### Matching a desired bulk modulus within a set of crystals of two elements

The question here is which of 12 crystals of two elements has a bulk modulus of 94.4 GPa, within 8.0 GPa. The bulk modulus is calculated with r2SCAN in the unnamed plane-wave code, one candidate at a time.

The table below lists the volume per atom of each candidate, taken from earlier calculations.

```json
[
  {"candidate": "SiGe4 (R-3m)", "volume per atom (Å³)": 22.20},
  {"candidate": "NbMo3 (P4/mmm)", "volume per atom (Å³)": 16.14},
  {"candidate": "Si7Ge (Pm)", "volume per atom (Å³)": 20.43},
  {"candidate": "IrBi3 (Im-3)", "volume per atom (Å³)": 28.75},
  {"candidate": "LuHg (CsCl type)", "volume per atom (Å³)": 23.70},
  {"candidate": "Cd2Ge (antifluorite)", "volume per atom (Å³)": 23.20},
  {"candidate": "HfSe2 (P2_1/c)", "volume per atom (Å³)": 23.32},
  {"candidate": "VRu3 (Cu3Au type)", "volume per atom (Å³)": 13.45},
  {"candidate": "ThOs2 (cubic Laves)", "volume per atom (Å³)": 18.98},
  {"candidate": "Zr5Se4 (I4/m)", "volume per atom (Å³)": 22.23},
  {"candidate": "ZnTe (zinc blende)", "volume per atom (Å³)": 28.56},
  {"candidate": "SiGe (zinc blende)", "volume per atom (Å³)": 21.32}
]
```

Since earlier results for crystals of two elements show that a larger volume per atom mostly goes with a lower bulk modulus, this trend serves as a guide in the search.

1. The first candidate is Zr5Se4, and its bulk modulus comes out as 83.7 GPa.
2. That falls short, so a crystal with a smaller volume per atom is next. For SiGe, with a volume per atom of 21.32 Å³, we find 84.3 GPa.
3. The value lies below the target, so the next candidate should have a smaller volume per atom. We choose Si7Ge (20.43 Å³) and obtain 93.8 GPa.

It matches the target of 94.4 GPa, and the search stops with this crystal.